### Computational screening of crystals that contain aluminium by maximum zone-centre phonon frequency without LO shift

We seek, among 12 crystals that contain aluminium, a crystal whose maximum zone-centre phonon frequency without LO shift equals 650.1 cm⁻¹ to within 20.0 cm⁻¹. Each candidate is computed in turn with PET-OMat-S in UPET 0.3.1.

For each candidate, the volume per atom from earlier calculations is shown below.

```json
[
  {"candidate": "Al2Ga2SbAs3", "structure": "R3m", "volume per atom (Å³)": 25.2},
  {"candidate": "La2YAlO6", "structure": "P4/mmm", "volume per atom (Å³)": 13.6},
  {"candidate": "Al2In3SbAs4", "structure": "Cm", "volume per atom (Å³)": 28.3},
  {"candidate": "Al3Mo2", "structure": "I4/mmm", "volume per atom (Å³)": 15.5},
  {"candidate": "AlGaS3", "structure": "R3c", "volume per atom (Å³)": 18.1},
  {"candidate": "AlRhRu", "structure": "I4mm", "volume per atom (Å³)": 13.8},
  {"candidate": "Al5Ni2Cu2Ir", "structure": "Cm", "volume per atom (Å³)": 13.8},
  {"candidate": "SrAlGa", "structure": "P-6m2", "volume per atom (Å³)": 27.1},
  {"candidate": "AlIn2SbAs4", "structure": "P3m1", "volume per atom (Å³)": 29.2},
  {"candidate": "AlGaIn6N8", "structure": "P3m1", "volume per atom (Å³)": 14.7},
  {"candidate": "Sr2NbAlO6", "structure": "P4/mmm", "volume per atom (Å³)": 12.5},
  {"candidate": "Ti2AlMo", "structure": "P4/mmm", "volume per atom (Å³)": 16.2}
]
```

For crystals that contain aluminium, earlier results show that a larger volume per atom mostly goes with a lower maximum zone-centre phonon frequency without LO shift. This trend guides the choice of the next candidate.

First in line is Ti2AlMo, with a maximum zone-centre phonon frequency without LO shift of 301.9 cm⁻¹. Next is Sr2NbAlO6, whose volume per atom of 12.5 Å³ is smaller. Its result is 753.0 cm⁻¹. Linear estimation from the latest pair suggests a volume per atom near 13.3 Å³, so La2YAlO6 (13.6 Å³) is next, yielding 820.2 cm⁻¹. With La2YAlO6, the rule of thumb based on volume per atom fails, and the result moves away from the target. The search continues. Next is Al3Mo2, whose volume per atom of 15.5 Å³ is larger. Its result is 369.4 cm⁻¹. From a straight line through the two latest points, the target lies near a volume per atom of 14.3 Å³. We calculate AlGaIn6N8, at 14.7 Å³, and obtain 644.9 cm⁻¹. This crystal is the one sought, and the search ends after five runs.